Dependence of the volume per atom of Ta2Ni5Pd5 (Pmmm) on strain along [010] under uniaxial stress

The strain along [010] under uniaxial stress at which Ta2Ni5Pd5 (Pmmm) attains a volume per atom of 13.68 Å³, within 0.01 Å³, is sought through calculations with PET-OMat-S in UPET. Results are available solely for -3, -2, -1 and 0 %.

A first calculation at 0 % yields 13.77 Å³.

It is known that stretching a crystal usually gives it more volume. As the value obtained so far is too high, −1 % is chosen next and yields 13.74 Å³.

A linear estimate places the target at about −3.0 %. The run at the nearest setting, −3 %, yields 13.68 Å³.

As this lies within the tolerance, no further runs are needed. The search took three runs.